The density of Ge3SnO8 (Cmmm) is to reach 6.53 g/cm³, within 0.01 g/cm³, by choice of the strain along [001] under uniaxial stress. Runs use PET-MAD-S 1.6 in UPET 0.3.1. Calculations can be run at -4.5, -3, -1.5 and 0 % only.

At -1.5 % the result is 6.46 g/cm³. So far the result is too low, and because stretching a crystal usually lowers its density, the search moves to -4.5 %: 6.52 g/cm³. This meets the target within the tolerance. The search ends after two runs.